The aim is to find the biaxial strain in the plane normal to [001] that brings the shortest interatomic distance of HgS (zinc blende) to 2.542 Å, within 0.001 Å. We answer this with PBEsol in the unnamed plane-wave code. The available settings are limited to -2.03, -0.6, 0, +0.64, +1.05 and +2.26 %.

We start at 0 % and obtain 2.544 Å.

So far the result is too high. From physics, stretching a crystal usually moves its atoms apart. This points to −0.6 %, and the run gives 2.542 Å. This satisfies the tolerance, and the search concludes.